The aim is to find the pressure at which the density of AlRu3W3Si2 (P-62m) reaches 11.978 g/cm³, within 0.020 g/cm³. This is determined with PET-OMat-S calculations in UPET 0.3.1. Runs are available at 0, 2, 4 and 8 GPa and at no intermediate or further settings.

The run at 4 GPa is the first and gives 12.175 g/cm³.

So far the result is too high. From physics, pressure raises the density. Accordingly, 0 GPa was run next, and it gave 11.978 g/cm³. This meets the target within the tolerance. The search stops here, with two runs made in total.